Which of 15 crystals that contain magnesium has a formation energy of -1.39 eV/atom, within 0.10 eV/atom? To answer this, the formation energy is calculated for one candidate at a time with r2SCAN in VASP 6.6.1. Values of the mean nearest-neighbour distance for all candidates, obtained in earlier calculations, are collected in the table below.

```
candidate	mean nearest-neighbour distance (Å)
MgCd7Si4 (P-43m)	2.762
YMg2PC (P4mm)	2.287
La3Mg (Cu3Au type)	3.632
Mg4TiSiO8 (P3m1)	1.817
Mg3Zn3Se5O (R32)	2.344
Mg2ZnTe3 (P-3m1)	2.923
CaMgNCl (I-4m2)	2.268
YMgGe (P6_3/mmc)	2.836
BaMgCl2F2 (Cm)	2.257
Mg2TaSb3O12 (Cmm2)	1.988
Mg3Ag2P2S (P4/mmm)	2.636
MgCdSe2 (R-3m)	2.773
MgZnO2 (Pmm2)	1.968
MgGa2O4 (I4/mmm)	1.806
MgInBi (P4/nmm)	3.076
```

The choice is guided by earlier results for crystals that contain magnesium: within that group, those with a larger mean nearest-neighbour distance mostly show a higher formation energy. First, MgCd7Si4 is calculated, giving a formation energy of 0.16 eV/atom. The value is too high. A crystal with a smaller mean nearest-neighbour distance is taken next, Mg2TaSb3O12 (1.988 Å), and gives -2.31 eV/atom. The last two results, taken on a straight line, point to a mean nearest-neighbour distance of about 2.276 Å. Of those still untried, CaMgNCl (2.268 Å) lies closest, and it gives -1.34 eV/atom. This is the crystal sought, as its value is close enough to -1.39 eV/atom.